**Finding a crystal with a given bulk modulus among crystals that contain phosphorus**

Which of 11 crystals that contain phosphorus has a bulk modulus of 73.12 GPa, within 0.60 GPa? The bulk modulus is calculated for one candidate at a time with PET-MAD-S 1.6 in UPET. Earlier calculations give the volume per atom of each candidate:

<table>
<tr><th>candidate</th><th>structure</th><th>volume per atom (Å³)</th></tr>
<tr><td>NaLaZn3CdP4</td><td>Pm</td><td>20.4</td></tr>
<tr><td>Al3In2As3P2</td><td>Imm2</td><td>24.0</td></tr>
<tr><td>Al3PN2</td><td>P3m1</td><td>13.2</td></tr>
<tr><td>In4SbP2N</td><td>Cm</td><td>24.6</td></tr>
<tr><td>Al5Ga2As5P2</td><td>R3m</td><td>22.2</td></tr>
<tr><td>Al6SbAs3P2</td><td>P3m1</td><td>23.1</td></tr>
<tr><td>AlGa2SbP2</td><td>Imm2</td><td>23.0</td></tr>
<tr><td>In3As2P</td><td>Imm2</td><td>27.5</td></tr>
<tr><td>Al2AsP</td><td>P2_1/m</td><td>22.5</td></tr>
<tr><td>SrCaPCl</td><td>P4/mmm</td><td>27.2</td></tr>
<tr><td>GaIn6As5P2</td><td>R3m</td><td>26.9</td></tr>
</table>

Earlier results for crystals that contain phosphorus show that those with a larger volume per atom mostly have a lower bulk modulus. This guides the choice. Al3PN2 is calculated first and gives 145.37 GPa. Since the value exceeds the target, we pick In4SbP2N, with a larger volume per atom of 24.6 Å³. Its result is 68.05 GPa. By a linear estimate, the target corresponds to a volume per atom of about 23.9 Å³. The next candidate is Al3In2As3P2, nearest at 24.0 Å³, which gives 66.59 GPa. The result for Al3In2As3P2 moved away from the target, against the rule of thumb, so the volume per atom is not all that counts. The search continues. Since the value falls short of the target, we pick AlGa2SbP2, with a smaller volume per atom of 23.0 Å³. Its result is 67.53 GPa. Since the value falls short of the target, we pick Al2AsP, with a smaller volume per atom of 22.5 Å³. Its result is 73.04 GPa. The result meets the target, so this crystal ends the search.